# Selecting from films that contain antimony by electron affinity

We calculate the electron affinity of 12 films that contain antimony one after another, with SCAN in VASP 6.6.1, until one lands within 0.04 eV of 4.68 eV. All structures were relaxed with r2SCAN before these calculations. Earlier calculations supply the band gaps listed here for all candidates.

```
candidate        crystal structure    film  band gap (eV)
Ga2SbAs(11-20)                P3m1  10.6 Å            0.9
Ga2InSb3(100)                I-4m2   8.9 Å            0.5
Al4Sb3As(11-20)                R3m  10.7 Å            0.8
B3SbAs2(010)                  Imm2  15.7 Å            0.2
In3SbAs2(100)                I-4m2   4.4 Å            1.2
NaSbO2(110)                   C2/c   9.2 Å            2.2
InSb(11-20)               wurtzite   9.2 Å            1.1
AlSb(110)              zinc blende  13.2 Å            0.9
Al4GaSb5(100)                 Imm2   4.4 Å            1.6
InAlSb2(11-20)                P3m1   4.5 Å            1.6
In3SbAsP(010)                   Cm   8.7 Å            1.1
Al2GaSb3(11-20)               P3m1   6.5 Å            0.2
```

For films that contain antimony, earlier results link a larger band gap to a smaller electron affinity in most cases. The search uses this to pick candidates.

For NaSbO2(110), the first candidate, the calculation gives 2.05 eV. That is too low, so the next candidate has a smaller band gap: B3SbAs2(010), at 0.2 eV. It gives 4.71 eV. The candidate B3SbAs2(010) meets the target with 4.71 eV, after two runs.